Calculations with PBEsol, run in FLEUR, are used here to find the biaxial strain in the (0001) plane that brings the band gap of Cd2SeS (P3m1) to 0.448 eV within 0.010 eV. The calculations can only be run at a fixed set of settings: -4.5, -3, -1.5 and 0 %.

At 0 %, the starting point, the result is 0.677 eV. With the first run at a limit of the range and its value too high, the remaining candidates all lie on one side. Trying -3 % next gives 0.557 eV.

The last two points, joined by a straight line, suggest about -5.7 %. Taking the nearest setting, -4.5 %, the result is 0.452 eV. This lands close enough to the target of 0.448 eV, and the search stops there.